This search targets a mean nearest-neighbour distance of 2.939 Å, within 0.020 Å, among 12 crystals that contain tellurium. Each candidate is calculated separately with MACE-MPA-0+D3(BJ) in MACE.

Each candidate's mean atomic mass, known in advance, is given in the table.

\begin{tabular}{lrr}
\hline
candidate & structure & mean atomic mass (u) \\
\hline
WMo3Te2Se3S3 & Pm & 88 \\
ZnCdHg2Te4 & Pmm2 & 136 \\
In8Te2Se3S3 & P3m1 & 94 \\
GaIn3Te4 & P3m1 & 116 \\
TeH5C9ClO & P-1 & 17 \\
Sc2Sb2Te5Se & Cm & 105 \\
Bi2Sb2Te3Se3 & Pm & 128 \\
MgCu2SnTe4 & I-4 & 98 \\
GaInTeSe & R3m & 98 \\
AlGaCu2Te4 & I-4 & 92 \\
Bi4Sb4TeSe5S6 & Pm & 102 \\
In3Sb3Te8Se & Cm & 121 \\
\hline
\end{tabular}

Among crystals that contain tellurium, previous calculations indicate that those with a higher mean atomic mass tend to have a larger mean nearest-neighbour distance. The search uses this trend.

Starting with In8Te2Se3S3, we obtain a mean nearest-neighbour distance of 2.661 Å. This is too low, so a crystal with a higher mean atomic mass follows: GaIn3Te4, with 116 u. It gives 2.745 Å. The result falls short of the target. We turn to Bi2Sb2Te3Se3, whose mean atomic mass is higher at 128 u, and obtain 2.944 Å. This is the crystal sought, and the search ends after three runs.